Which of 8 crystals of space group P3m1 that contain selenium has an elastic constant C12 of 34 GPa, within 1 GPa? The search answers this by calculating one candidate at a time with PBE in CP2K.

The following table gives the mean nearest-neighbour distance of each candidate. The values come from earlier calculations.

```
candidate  mean nearest-neighbour distance (Å)
TiWSeS                                   2.484
Cd2SeS                                   2.607
CdHgSeS                                  2.616
CdHg2Se3                                 2.708
Zn2SeS                                   2.395
Hg2SeS                                   2.636
CdPbSe2                                  2.767
Hg4TeSeS2                                2.665
```

The choice of candidates is guided by earlier results. For crystals of space group P3m1 that contain selenium, those with a larger mean nearest-neighbour distance mostly have a lower elastic constant C12.

Candidate 1 is Zn2SeS, with an elastic constant C12 of 46 GPa. This result is too high. A crystal with a larger mean nearest-neighbour distance is therefore next. This is Cd2SeS, with a mean nearest-neighbour distance of 2.607 Å. It gives 41 GPa. This is above the target. The next crystal is Hg4TeSeS2, whose mean nearest-neighbour distance of 2.665 Å is larger. It gives 36 GPa. A linear estimate gives about 2.688 Å for the mean nearest-neighbour distance. Among the remaining crystals, CdHg2Se3 at 2.708 Å is nearest. It gives 34 GPa. The target of 34 GPa is reached within the tolerance. This crystal is the answer, found after four runs.